We want a crystal with a defect formation energy of 2.726 eV, give or take 0.100 eV, from a set of 11 aluminium vacancies in crystals that contain nickel. Each candidate gets its own MACE-MPA-0 calculation in MACE.

We have the maximum shift of a host atom for all candidates from earlier calculations. They are listed here.

| candidate | crystal structure | defect | max. shift of a host atom (Å) |
|---|---|---|---|
| Al2NiCu | P4/mmm | Al vacancy, cell of 31 atoms | 0.18 |
| TiAlNi2 | Heusler | Al vacancy, cell of 31 atoms | 0.04 |
| Al3Ni | Cmmm | Al vacancy (next to 10 Al and 2 Ni), cell of 31 atoms | 0.22 |
| AlCoNiRu | F-43m | Al vacancy, cell of 31 atoms | 0.22 |
| AlNi | R-3m | Al vacancy, +1.6% biaxial strain in the (0001) plane, cell of 31 atoms | 0.08 |
| Al5Ni2Cu2Pt | P3m1 | Al vacancy (next to 6 Al, 1 Cu and 4 Ni), cell of 29 atoms | 0.40 |
| Al4CoNiRu2 | R-3m | Al vacancy (8-fold site), cell of 31 atoms | 0.08 |
| Al7Ni | C2/m | Al vacancy (next to 11 Al and 1 Ni), cell of 31 atoms | 0.47 |
| Al3NiPd | P3m1 | Al vacancy (next to 6 Al, 3 Ni and 3 Pd), cell of 29 atoms | 0.13 |
| Al4NiPt3 | R3 | Al vacancy (next to 6 Al, 2 Ni and 5 Pt), −0.5% biaxial strain in the (0001) plane, cell of 31 atoms | 0.09 |
| Al2CoNi | P4/mmm | Al vacancy, cell of 31 atoms | 0.06 |

In earlier results for aluminium vacancies in crystals that contain nickel, the defect formation energy was mostly lower where the maximum shift of a host atom was larger. This helps decide which candidate to try.

1. The search opens with the Al vacancy in Al4NiPt3, whose defect formation energy is 2.279 eV.
2. That is below the target. A crystal with a smaller maximum shift of a host atom should help, so the Al vacancy in TiAlNi2 (0.04 Å) is next, giving 3.090 eV.
3. By a linear estimate, the target needs a maximum shift of a host atom of about 0.06 Å. Among the remaining crystals, the Al vacancy in Al2CoNi is closest at 0.06 Å. Its result is 2.745 eV.

That matches 2.726 eV within the tolerance, so this is our crystal.